For RhSb3 (Im-3), the biaxial strain in the (001) plane is varied until the strain normal to the plane lies within 0.100 % of 0.685 %. The strain normal to the plane at each setting is calculated with LDA in VASP. Runs are available only at -2.4, -1.2, +1.2 and +2.4 %.

Run 1 at +1.2 %: -0.660 %.

The last result is too low. Given that a crystal that is stretched in a plane usually gets thinner across it, the search continues with -2.4 %. The result there is 1.453 %.

From the last two runs, a straight line places the target at roughly -1.1 %, so the nearest available setting, -1.2 %, is run next and gives 0.707 %.

This meets the target of 0.685 % within the allowed deviation. No further runs are needed.